The task is to find which of 10 crystals of three elements has a density of 7.10 g/cm³, within 0.10 g/cm³. Single-candidate runs with PBE+D3(BJ) in VASP are used. The mean atomic mass of each candidate is already known:

```
candidate	structure	mean atomic mass (u)
TaVO5	P2_1/m	44.6
Fe4Te3S	I4mm	79.8
ReWSe4	Pm	114.3
HfSn3Te8	P2/m	129.6
ZnCu2Cl6	C2/m	45.0
In4PbTe7	P-3m1	130.0
Sn3Se2S4	P-1	71.4
GaAlP2	P-3m1	39.7
CsTlCl3	cubic perovskite	88.7
ZrTeSe	R3m	99.3
```

Among crystals of three elements, a higher mean atomic mass mostly goes with a higher density, according to earlier results. The choice of the next candidate follows this trend. First, Fe4Te3S is calculated, giving 6.87 g/cm³. Since the result falls short of the target, the search turns to CsTlCl3, whose mean atomic mass is higher, at 88.7 u. Its result is 4.38 g/cm³. With CsTlCl3, the result moved away from the target instead of toward it. The mean atomic mass alone does not decide, and the search is continued. Since the result falls short of the target, the search turns to In4PbTe7, whose mean atomic mass is higher, at 130.0 u. Its result is 7.03 g/cm³. This crystal satisfies the tolerance for the target value 7.10 g/cm³, which ends the search after three runs.